At which shear strain between [1-100] and [11-20] does the mean nearest-neighbour distance of GeTe (R3m) reach 2.7811 Å, to within 0.0010 Å? Calculations with OFR2 in VASP 6.6.1 can answer that. Here the choice is restricted: a run can be set up at 0, +1.5, +3 and +4.5 %, but nowhere else.

The search opens at 0 %, with a result of 2.8098 Å.

With the first run at a limit of the range and its value too high, the remaining candidates all lie on one side. Trying +1.5 % next gives 2.7999 Å.

A straight line through the last two runs reaches the target at about +4.3 %. The nearest available setting is +4.5 %, which gives 2.7806 Å.

That is within the tolerance, so the search ends after three runs.